The question is which biaxial strain in the (0001) plane brings the volume per atom of CrAgS2 (R3m) to 18.24 Å³, within 0.05 Å³. Calculations with PET-OMat-S in UPET answer it. The available settings are limited to -2, -1, 0, +1 and +2 %.

Run 1 at 0 % yields 18.50 Å³. Current result: too high. Because stretching a crystal usually gives it more volume, the search moves to -2 %. Result: 18.04 Å³. The last two runs, joined by a straight line, put the target near -1.1 %. The run at -1 %, the closest setting available, gives 18.27 Å³. This meets the target of 18.24 Å³ within tolerance, so no further runs are needed.